**Pressure required for a target mean nearest-neighbour distance in CoSn (P6/mmm)**

Calculations with PBEsol in SIESTA 5.4.2 are used to find the pressure at which CoSn (P6/mmm) has a mean nearest-neighbour distance of 2.514 Å, within 0.008 Å. Only the settings 0, 5, 10 and 20 GPa are available for runs.

A value of 2.585 Å results from the initial run at 0 GPa.

The value obtained so far is too high. Since pressure usually brings the atoms closer together, 5 GPa was run next, and 2.559 Å was obtained.

A linear estimate from the last two runs places the target at about 13.7 GPa. The run is made at 10 GPa, the nearest available setting, and gives 2.536 Å.

Since the target was approached but not reached, the next run is made further on, at 20 GPa, giving 2.497 Å.

The search ends without a setting being found. The results for 10 GPa and 20 GPa, which are neighbours among the available settings, enclose 2.514 Å, yet both lie outside the tolerance. 20 GPa comes closest, at 2.497 Å. By linear interpolation, 2.514 Å would be reached at about 15.6 GPa.